The task here is to find the strain along [0001] under uniaxial stress at which ScAl2BiO6 (R3) has a density of 6.248 g/cm³, allowing 0.007 g/cm³ either way. The calculations use PBE in Quantum ESPRESSO. I can only run the calculation at the following settings: -1.6, -0.8, 0, +0.8 and +1.6 %.

The first run, at 0 %, gives 6.236 g/cm³. My result is too low at this point. Since stretching a crystal usually lowers its density, the next setting should be -1.6 %. It gives 6.306 g/cm³. I now know the target lies between the results at -1.6 % and 0 %. Trying -0.8 %, between those two, I get 6.271 g/cm³. I have to stop here without a setting that works. The target, 6.248 g/cm³, falls between the results for -0.8 % and 0 %, and these are adjacent settings. The nearer result belongs to 0 % (6.236 g/cm³). Linear interpolation gives about -0.27 % for the target.